**Adjusting pressure to reach a target Poisson's ratio for PtSn (NiAs type)**

Using VASP with PBEsol, we determined which pressure brings the Poisson's ratio of PtSn (NiAs type) to 0.3677, allowing a deviation of 0.0010. Runs are available at 0, 2, 4 and 6 GPa and at no other settings.

At 0 GPa, the calculated value is 0.3538. An undershoot at the very first run, which used the outermost setting, leaves a single direction open. Moving one step in that direction, to 4 GPa, gives 0.3674. This meets the target within the tolerance, and the search is therefore complete.